## The lattice parameter c of LaLuAl2O6 (P4/mmm) as we varied the pressure

What we set out to find was the pressure that brought the lattice parameter c of LaLuAl2O6 (P4/mmm) to 7.442 Å within 0.006 Å, using r2SCAN calculations in VASP. Only the settings 0, 3, 6 and 12 GPa are admissible for the calculations.

The first run, at 12 GPa, gave 7.317 Å.

At this point the value was too low. We knew that pressure usually shortens the lattice parameters, so we moved to 3 GPa, which gave 7.407 Å.

Going by a straight line through the two latest results, the target sat at roughly -0.5 GPa. The closest setting on offer was 0 GPa, which came out at 7.441 Å.

This was close enough to 7.442 Å, so no further runs were needed.